# Finding a crystal with a given band gap among crystals of two elements

In this example we search 12 crystals of two elements for a band gap of 4.19 eV, allowing 0.20 eV, and we calculate the band gap of one candidate at a time with TASK in GPAW 26.7.0. Before these calculations were made, the crystal structures had been relaxed with a different method, HSE06. To steer the search we use the mean atomic mass, which is already known for every candidate, as shown in the table below.

| candidate | mean atomic mass (u) |
|---|---|
| CdTe (wurtzite) | 120 |
| MgS (NiAs type) | 28 |
| MgS (zinc blende) | 28 |
| MgS (wurtzite) | 28 |
| PbTe (rock salt) | 167 |
| MgTe (wurtzite) | 76 |
| SnO2 (P4_2/nmc) | 50 |
| MgS (rock salt) | 28 |
| InP (wurtzite) | 73 |
| Ga2Se3 (Cc) | 75 |
| SnS (Cmcm) | 75 |
| Rb2O (antifluorite) | 62 |

Our choice is guided by earlier results for crystals of two elements, in which a higher mean atomic mass mostly went along with a smaller band gap.

The first candidate is PbTe, and the calculation gives a band gap of 1.67 eV.

Since the value is too low, the search turns to a lower mean atomic mass, choosing MgTe (76 u). It gives 4.87 eV.

Since the result is too high, CdTe comes next. Its mean atomic mass of 120 u is higher. The calculation gives 1.96 eV.

At this point the search can go no further. The rule we have followed, together with what the calculations have shown, puts the mean atomic mass of the wanted crystal somewhere between 76 u and 120 u, yet none of the remaining candidates lies there. Of everything computed in the three runs, the value for MgTe came closest, at 4.87 eV.